# Screening crystals that contain beryllium for a target shear modulus

Task: find which of 13 crystals that contain beryllium has a shear modulus of 49.0 GPa, within 2.0 GPa. Shear modulus calculated one candidate at a time with MACE-MPA-0 in MACE 0.3.16.

From earlier calculations, mean nearest-neighbour distance is already available for each candidate:

```
candidate   structure  mean nearest-neighbour distance (Å)
La2Be3As4       P-6m2                                2.390
Zn4BeSe5          I-4                                2.373
Be2AlGa3O8         Pm                                1.739
BeTe         wurtzite                                2.473
Be4CdAu3           R3                                2.464
ZnBeS2          P-4m2                                2.194
BeCdO2         Pmn2_1                                1.816
Ti3Be2Ga        P-3m1                                2.563
BeHg2Te3         P3m1                                2.665
Be4InAu3           R3                                2.434
Be3PbO4         P-62c                                1.733
BeSnPb2Te4       P2/m                                2.904
Zn5BeO6          P31m                                1.861
```

Previous results for crystals that contain beryllium: larger mean nearest-neighbour distance, mostly lower shear modulus. Used to order the candidates.

1. Began with Be4InAu3, which gives 29.4 GPa.
2. This is too low, so the next candidate has a smaller mean nearest-neighbour distance: BeCdO2, with 1.816 Å. It gives 63.6 GPa.
3. Linear estimate puts the mean nearest-neighbour distance at about 2.080 Å, so ZnBeS2 (2.194 Å) is next. It gives 43.8 GPa.
4. To bring the result up, Zn5BeO6 is calculated next, with a smaller mean nearest-neighbour distance of 1.861 Å. It gives 49.8 GPa.

Accepted as the crystal looked for. Total: four runs.